MgCdSnO3 (P4mm): the pressure that gives a volume per atom of 13.4 Å³ within 0.1 Å³ is sought. Each run uses PBE+D3(BJ) in VASP 6.6.1. The available settings are 0, 2, 4 and 6 GPa, and no others can be run.

The starting run, at 6 GPa, yields 13.0 Å³. Current result: too low. Because pressure lowers the volume per atom, 2 GPa is the setting to try next. The run gives 13.7 Å³. Straight-line estimate: 3.7 GPa. Next run at 4 GPa, the nearest available, returns 13.3 Å³. That meets the target of 13.4 Å³ within tolerance. Search closed after three runs.

All runs described above are listed below in the order they were made.

```
pressure (GPa)  volume per atom (Å³)
6                               13.0
2                               13.7
4                               13.3
```